We want the mean nearest-neighbour distance of TiNiSi2 (P4/mmm) to come to 2.571 Å, within 0.001 Å, and ask which biaxial strain in the (001) plane achieves this. The answer comes from PBEsol calculations in GPAW. Only the settings -2, -1, 0, +1 and +2 % are open to calculation, and no values in between can be tried.

The search opens with a run at 0 %, which gives 2.575 Å. So far the value is too high. Physics gives a clear hint here: stretching a crystal usually moves its atoms apart. Following that hint, we move to −2 % and obtain 2.568 Å.

A linear estimate from the last two runs puts the target near −1.1 %. The nearest setting we can use is −1 %, and it gives 2.571 Å. That is close enough to the target of 2.571 Å, so we stop.